# Finding the pressure at which LiF (rock salt) reaches a target minimum direct gap

We want to know at which pressure the minimum direct gap of LiF (rock salt) comes to 9.87 eV, allowing 0.03 eV either way. PBE+D3(BJ) calculations in Quantum ESPRESSO will tell us. You can only run the calculation at the following settings: 0, 1.5, 3, 4.5 and 6 GPa.

At 1.5 GPa, the first calculation gives 9.53 eV.

That is too low. One run does not show which way to go, so the second run is at 4.5 GPa. It gives 9.87 eV.

This is within the tolerance, so the search ends here.